For MnCoP (P-62m), we seek the share of Mn replaced by Fe at which the formation energy comes to -0.532 eV/atom within 0.005 eV/atom, using PET-OMat-S calculations in UPET 0.3.1. Calculations are available only at 0, 33.3, 66.7 and 100 %, so the answer must be chosen from these settings.

In the first run, at 66.7 %, the value obtained is -0.565 eV/atom. This is too low, and one run does not show which way to go, so a second run follows at 33.3 %. It gives -0.600 eV/atom.

From a linear estimate based on the last two runs, the target should lie near 98 %. The run at 100 %, the nearest available setting, gives -0.533 eV/atom. The result is within the tolerance, which ends the search after three runs.